Calculations with r2SCAN in the unnamed plane-wave code are made one candidate at a time, to find which of 9 crystals with the fluorite structure has a band gap of 5.06 eV, within 0.30 eV. Previous calculations supply the shortest interatomic distance for all of the candidates, collected here.

| candidate | shortest distance (Å) |
|---|---|
| CaF2 | 2.355 |
| ZrS2 | 2.709 |
| CeO2 | 2.355 |
| PbF2 | 2.564 |
| TeO2 | 2.311 |
| TaGe2 | 2.699 |
| ZrO2 | 2.204 |
| SrF2 | 2.507 |
| YbSi2 | 2.785 |

For crystals with the fluorite structure, earlier calculations suggest that the band gap is mostly smaller when the shortest interatomic distance is larger. The choice of candidates follows that trend.

The first candidate is SrF2, and its band gap comes out as 7.60 eV. Too high, then. Next is TaGe2, whose shortest interatomic distance of 2.699 Å is larger, and it yields 0.00 eV. Joining the last two results with a straight line points to a shortest interatomic distance of roughly 2.571 Å. That makes PbF2, with 2.564 Å, the next choice. It returns 4.93 eV. This is the crystal the search was looking for, found after three runs.